**Lattice parameter a of AlCu (C2/m) as a function of share of Al replaced by Ga**

The aim is to find the share of Al replaced by Ga at which the lattice parameter a of AlCu (C2/m) reaches 12.1385 Å, within 0.0020 Å. This is determined by calculations with MACE-MPA-0 in MACE. Results may be obtained at 0, 6.67, 10 and 20 %, but not at intermediate or other settings.

The search begins at 10 %, where the result is 12.1428 Å. Since the value is too high and its dependence on the setting is not yet known, a further run is made at 20 %. It gives 12.1614 Å. A straight line through the last two runs reaches the target at about 7.7 %. The nearest available setting, 6.67 %, gives 12.1387 Å. This satisfies the tolerance. In total the search comprised three runs.

The following table gives all runs in order of execution.

| share replaced (%) | a (Å) |
|---|---|
| 10 | 12.1428 |
| 20 | 12.1614 |
| 6.67 | 12.1387 |